We seek the biaxial strain in the (110) plane at which LiAlSi (half-Heusler) has an in-plane stress of 2.5 GPa, to within 0.3 GPa. The answer comes from MACE-MPA-0 calculations run in MACE 0.3.16. The accessible settings are limited to -2, -1, +1 and +2 %.

Starting at +1 %, the calculation returns 1.3 GPa.

So far the value is too low. The relevant fact is that more stretching needs more tensile stress. Accordingly, +2 % is tried next. Its result is 2.4 GPa.

This result is within the tolerance. No further run is needed.